**Finding the pressure that gives La (bcc) a chosen volume per atom**

We want the volume per atom of La (bcc) to come to 36.96 Å³, within 0.20 Å³, and ask which pressure achieves this. The answer comes from SCAN calculations in GPAW. The choice is restricted to 0, 1, 2 and 4 GPa, since these are the only settings at which a run can be made.

The first run, at 0 GPa, gives 38.08 Å³. So far the value is too high. Physics gives a clear hint here: pressure lowers the volume per atom. Following that hint, we move to 2 GPa and obtain 35.71 Å³. By a straight-line estimate from the two latest runs, we need about 0.9 GPa. The closest setting is 1 GPa, which gives 36.82 Å³. This meets the tolerance, and no further runs are needed.